# Selecting crystals that contain tungsten by mean nearest-neighbour distance

For 11 crystals that contain tungsten, the question is which one has a mean nearest-neighbour distance of 1.806 Å within 0.030 Å. Runs use r2SCAN with the unnamed code, one crystal at a time. Known values of mean atomic mass for all candidates:

```
candidate  structure  mean atomic mass (u)
TiAlW2        P4/mmm                110.63
AgIr2W        P4/mmm                169.04
NbWO4          I-4m2                 56.79
TaW2Ge6         C222                109.38
TaW3CN3         P3m1                 98.31
NbAlW          P-6m2                101.24
TiW7            Cmmm                166.84
WSi3O8          Immm                 33.01
TaW2Mo2C5       P3m1                 80.06
SrWO4       I4_1/amd                 55.91
WSiAs         P4/nmm                 95.62
```

Within crystals that contain tungsten, earlier data link a higher mean atomic mass with a larger mean nearest-neighbour distance in most cases. This guides the choice, and the rule is not applied beyond crystals that contain tungsten.

A first calculation for TiW7 yields 2.736 Å. The result exceeds the target. Next is SrWO4, whose mean atomic mass is lower at 55.91 u, and it gives 1.902 Å. By linear estimate from the last two results, the target lies near a mean atomic mass of 43.14 u. The closest remaining candidate, WSi3O8 at 33.01 u, gives 1.797 Å. This crystal is the one that was looked for. No further candidates are checked.